Screening films with (0001) faces by electron affinity

Among 8 films with (0001) faces, we seek one with an electron affinity of 3.38 eV, allowing a deviation of 0.10 eV. Each candidate is calculated separately with HSE06@PBE, using GPAW 26.7.0. The crystal structures used here had already been relaxed with r2SCAN before these calculations were run.

Earlier calculations supply the band gap of the candidates, and the table below gathers these values.

| candidate | crystal structure | film | band gap (eV) |
|---|---|---|---|
| LaOF(0001) | R-3m | 20.1 Å | 6.0 |
| GeO2(0001) | P3_221 | 7.6 Å | 4.6 |
| Si2Ge2F(0001) | – | 13 Å, H-capped, F at the surface | 1.1 |
| BeF2(0001) | P3_121 | 7.0 Å | 9.5 |
| Si3N4(0001) | P6_3/m | 7.3 Å | 3.4 |
| In2O3(0001) | R-3c | 4.8 Å | 2.6 |
| SnO2(0001) | P3_221 | 10.4 Å | 3.4 |
| SiSn(0001) | P-6m2 | 13.9 Å, H-capped | 0.8 |

For films with (0001) faces, earlier results show that the band gap and the electron affinity mostly move in opposite directions, with a larger band gap usually meaning a smaller electron affinity. This pattern guided which candidates were tried. A first calculation, for SnO2(0001), returns 5.26 eV. The result is too high. A crystal with a larger band gap is chosen next, namely LaOF(0001), with 6.0 eV, and the calculation gives 0.75 eV. A straight line through the last two results puts the target at a band gap of about 4.5 eV. Of the candidates left, GeO2(0001) comes closest, with 4.6 eV, and gives 4.95 eV. For this search, the expected band gap lay between 4.6 eV and 6.0 eV, as indicated by the results so far and by the rule used to choose candidates. Since no untried candidate has a band gap in that window, the search was ended there. The closest value came from GeO2(0001), at 4.95 eV.